The search covers 15 crystals that contain carbon. For each candidate, VASP calculates the effective electron mass with rev-vdW-DF2. The target is 0.680 mₑ, with a tolerance of 0.060 mₑ.

Earlier calculations provide the starting data. The table lists the band gap for each candidate.

| candidate | band gap (eV) |
|---|---|
| Au2C2SN2O (Pm) | 1.624 |
| Ag2C2SN2O (Pm) | 1.992 |
| Li2C2SN2O (Pm) | 4.038 |
| SiSnC2 (P-3m1) | 0.694 |
| ZrPbCO (P3m1) | 0.293 |
| PbC2O4 (P-1) | 2.685 |
| TiSi3C4 (P3m1) | 0.986 |
| MgCN2 (R-3m) | 3.674 |
| SiH5CBrN2Cl2 (Pmm2) | 1.267 |
| Cu2C2SN2O (Pm) | 1.900 |
| BaPbC2S2N2Cl2 (Pm) | 2.815 |
| AlBCO (P3m1) | 1.287 |
| Si3C5 (Cm) | 0.323 |
| AuC2N3 (Cmcm) | 2.122 |
| PbCSNCl (P2_1/m) | 2.772 |

Among crystals that contain carbon, a larger band gap mostly goes with a larger effective electron mass. The search uses this to choose the next candidate.

1. Candidate one is TiSi3C4. It yields 0.985 mₑ.
2. The value is too high. ZrPbCO is calculated next, because its band gap of 0.293 eV is smaller. The result is 0.642 mₑ.

This crystal is the one that was looked for. The search ends here.